Among 10 crystals of space group P4mm, the one with a formation energy of −1.6681 eV/atom, within 0.0900 eV/atom, is sought. The formation energy is calculated for one candidate at a time with PBEsol in VASP. The candidates are listed below together with their mean nearest-neighbour distance, taken from earlier calculations.

| candidate | mean nearest-neighbour distance (Å) |
|---|---|
| Ba3ZrTi2O9 | 2.15 |
| In3Au3Sb2N2 | 2.38 |
| CoSbO3 | 1.93 |
| K2Mg2SbP | 2.98 |
| CoPdSiGe | 2.41 |
| RuWMoO9 | 1.88 |
| CrInCoCu | 2.52 |
| CdCoIrSi | 2.49 |
| CoIr2RuSi8 | 2.39 |
| YSc4AlN6 | 2.15 |

Candidates were chosen with reference to earlier results for crystals of space group P4mm, which show that a larger mean nearest-neighbour distance mostly goes with a higher formation energy.

The search is started with CoPdSiGe, which gives −0.3626 eV/atom. A crystal with a smaller mean nearest-neighbour distance is required because the result lies above the target. CoSbO3, with a mean nearest-neighbour distance of 1.93 Å, is calculated next and gives −1.0581 eV/atom. This result is too high, so a crystal with a smaller mean nearest-neighbour distance is taken next: RuWMoO9, with a mean nearest-neighbour distance of 1.88 Å. It gives −1.6539 eV/atom. This is within the tolerance of the target, −1.6681 eV/atom, and this crystal is therefore identified as the one sought. The search ended after three runs.